Our aim is a lattice parameter c of 5.9193 Å for Co2NiPtSi4 (Pm), within 0.0100 Å. The setting to vary is the share of Si replaced by Al, and each run is a PBEsol calculation in VASP. Runs can be done at 0, 6.25, 12.5 and 25 %, but not at any setting in between or beyond.

A first calculation at 6.25 % yields 5.8625 Å.

That is too low, and one run does not show which way to go, so a second run is made at 0 %. It gives 5.7967 Å.

A straight line through the last two runs reaches the target at about 11.6 %. The nearest available setting is 12.5 %, which gives 5.9140 Å.

That falls close enough to 5.9193 Å, and the search is done.

The table below lists every run described above, in the order in which they were made.

```
share replaced (%)   c (Å)
6.25                5.8625
0                   5.7967
12.5                5.9140
```